The task was to set the biaxial strain in the (0001) plane so that InHg (R-3m) had a mean nearest-neighbour distance of 3.1812 Å, within 0.0020 Å. Calculations with SevenNet-0 in SevenNet 0.13.0 answered it. Runs were possible only at 0, +1, +2 and +3 %.

The search began at 0 %, which gave 3.1972 Å. The first run had used the setting at one end of the range. Its result was too high. Only settings on one side were left. The next was +2 %. It gave 3.1693 Å.

A straight line through the last two runs reached the target at about +1.1 %. The nearest available setting was +1 %. It gave 3.1824 Å. The result was close enough to the target of 3.1812 Å. The search ended after three runs.

Here is the full record of runs, from first to last.

```
strain (%)  mean nearest-neighbour distance (Å)
0                                        3.1972
2                                        3.1693
1                                        3.1824
```